Among 11 crystals of four elements, we look for a formation energy of -2.79 eV/atom, within 0.10 eV/atom. Calculations with PBEsol in the unnamed code handle one candidate at a time.

The following table lists the known mean atomic mass of each candidate:

```
candidate           mean atomic mass (u)
NbW2CN2 (C2)                        83.4
Gd2GaAu2As (P-6m2)                 142.2
AlIn2Sb2P (P3m1)                    88.5
Ba3Ti2SnO9 (Cmmm)                   51.4
AlInSn4As2 (P-6m2)                  95.8
Al2Ga4P3N3 (P3m1)                   39.0
ZrTiV2O8 (P1)                       30.7
AlCdIr4B4 (C2/m)                    95.2
SrSc2ZrO6 (Pmc2_1)                  36.5
MgTa2SiO8 (P2)                      45.2
LaZnAuBi2 (P3m1)                   163.8
```

Earlier results for crystals of four elements show a pattern. Those with a higher mean atomic mass mostly have a higher formation energy. That helps steer the search.

The search opens with LaZnAuBi2. Its formation energy is -0.42 eV/atom.

This is above the target. A candidate with a lower mean atomic mass should help, and AlIn2Sb2P has one, at 88.5 u. Its result is -0.13 eV/atom.

Against expectation, the result for AlIn2Sb2P drifts away from the target. So the mean atomic mass is only part of the picture. The search carries on. As the last result is too high, ZrTiV2O8, with a lower mean atomic mass (30.7 u), was calculated next and gave -2.81 eV/atom.

The result falls within the tolerance. This is the crystal the search set out to find.